For Si (Ia-3), where does the volume per atom hit 18.305 Å³, to within 0.200 Å³, as we vary the share of Si replaced by Ge? We find out with PBE in CP2K 2026.2. Keep in mind, though, that runs are possible at 0, 37.5, 50, 87.5 and 100 % and nowhere in between.

We start at 100 %, which gives 22.317 Å³. The first run lay at the limit of the available settings, and its value is too high. Of the settings left, 87.5 % is taken next. The result is 21.768 Å³. From the last two runs, a straight line suggests about 9 %. So 0 % is next, being the nearest we have, and it comes out at 18.434 Å³. That is close enough, and with three runs made the search is finished.